**Tuning the minimum direct gap of BN (wurtzite) through the biaxial strain in the (0001) plane**

Which biaxial strain in the (0001) plane brings the minimum direct gap of BN (wurtzite) to 8.139 eV, give or take 0.030 eV? The answer comes from PBE calculations in Quantum ESPRESSO. No values are stored for settings other than 0, +1, +2 and +3 %.

At 0 %, the starting run gives 8.306 eV. A first run at the edge of the range gave a value that was too high. Because settings remain on one side only, +1 % is tried next. It gives 8.152 eV. That result is close enough to 8.139 eV, and the search stops after two runs.